Goal: a mean nearest-neighbour distance of 1.832 Å ± 0.001 Å for VF4 (Cmmm), by varying the biaxial strain in the (100) plane. Calculations: PBE+D3(BJ), VASP. The available settings are -2, -1, 0, +1 and +2 %, and no others.

A first run at 0 % yields 1.834 Å.
So far the value is too high, and stretching a crystal usually moves its atoms apart. This points to −2 %, giving 1.830 Å.
The last two runs, joined by a straight line, point to about −1.0 %. At −1 %, the closest available, the result is 1.832 Å.
The result is close enough to 1.832 Å, so the search is complete after three runs.

In order, the runs were as follows.

| strain (%) | mean nearest-neighbour distance (Å) |
|---|---|
| 0 | 1.834 |
| −2 | 1.830 |
| −1 | 1.832 |